We want to know at which strain along [11-20] under uniaxial stress the volume per atom of BP (wurtzite) comes to 12.07 Å³, allowing 0.03 Å³ either way. PBE calculations in GPAW will tell us. You can only run the calculation at the following settings: -3, -1.5, 0, +1.5 and +3 %.

Starting at +1.5 %, we obtain 11.91 Å³.

We move to +3 %, since the value so far is too low and stretching a crystal usually gives it more volume. This run gives 12.05 Å³. That meets the target of 12.07 Å³ within the tolerance, and the search ends.